# Finding the biaxial strain in the (001) plane that gives InTlSe2 (I4/mcm) the right density

At what biaxial strain in the (001) plane does InTlSe2 (I4/mcm) arrive at a density of 7.530 g/cm³, give or take 0.010 g/cm³? The search below answers this with PET-OMAD-S calculations in UPET 0.3.1. Because runs can only be performed at -0.75, 0, +0.75 and +1.5 %, the question comes down to choosing among these settings.

At 0 %, the opening run comes out at 7.621 g/cm³. It is known that stretching a crystal usually lowers its density. Since the value found so far is too high, the search shifts accordingly to +1.5 %, where the result is 7.456 g/cm³. A linear estimate from the last two runs points to roughly +0.83 %, so the next run uses the nearest available setting, +0.75 %, and yields 7.536 g/cm³. The result sits close enough to the target to count as a hit, and the search finishes after three runs.

Here is the full set of runs, in the order in which they were performed.

| strain (%) | density (g/cm³) |
|---|---|
| 0 | 7.621 |
| 1.5 | 7.456 |
| 0.75 | 7.536 |